Task: find the biaxial strain in the (100) plane at which the density of Na2Zn2O3 (P4_32_12) reaches 4.138 g/cm³, within 0.008 g/cm³. Each trial is an r2SCAN calculation in VASP. You may choose from -1, 0, +1 and +2 %, and no other settings are possible.

At 0 %, the first run gives 4.200 g/cm³. So far the result is too high, and it is known that stretching a crystal usually lowers its density. The search therefore continues with +1 % and obtains 4.159 g/cm³. The last step went the right way but not far enough, so the next run is at +2 %. It gives 4.120 g/cm³. In the end, neither +1 % nor +2 % gives a result within the tolerance, although 4.138 g/cm³ lies between their results and the two settings are neighbours. The closer one is +2 %, at 4.120 g/cm³. A straight line through both results hits the target near +1.5 %.